Which strain along [110] under uniaxial stress brings the mean nearest-neighbour distance of SrHfO3 (I4/mcm) to 2.1823 Å, within 0.0007 Å, was established by successive r2SCAN calculations with VASP. Only the settings -1.5, -0.75, 0, +0.75 and +1.5 % can be examined, as the runs are restricted to these values.

At 0 %, the initial run yields 2.1785 Å. Because stretching a crystal usually moves its atoms apart, a result that is too low points to the side of the range where +0.75 % lies, and the run at that setting gave 2.1801 Å. From the last two runs, a linear estimate puts the target at roughly +1.78 %. The closest setting that can be used is +1.5 %, where the value is 2.1819 Å. This is close enough to the target of 2.1823 Å, and the search ended after three runs.